## Crystals of space group Amm2 that contain silicon: search by longitudinal speed of sound

Among 10 crystals of space group Amm2 that contain silicon, we look for a longitudinal speed of sound of 7.0 km/s, within 0.1 km/s. One candidate at a time, PET-OMAD-S calculations in UPET 0.3.1 give the longitudinal speed of sound.

We start from the mean atomic mass, already known for all candidates:

```
candidate     mean atomic mass (u)
ZrWSi3Ge                        72
Ta2Ru3MoSi3                     94
La2AlSi                         83
HfTi3Si8                        46
WMoSi3Ge                        73
NbWSi2Ge2                       80
Hf2Ru3MoSi3                     93
Ta2Si3Ge                        86
Ti4NbW2MoSi8                    61
HfTiSi4                         56
```

We choose candidates using a trend from earlier results for crystals of space group Amm2 that contain silicon: where the mean atomic mass is higher, the longitudinal speed of sound is mostly lower.

The first candidate is HfTiSi4, and its longitudinal speed of sound comes out as 6.4 km/s. This is too low, so we move to a crystal with a lower mean atomic mass: HfTi3Si8, with 46 u. It gives 7.0 km/s. That makes this crystal the one we want, and we stop here.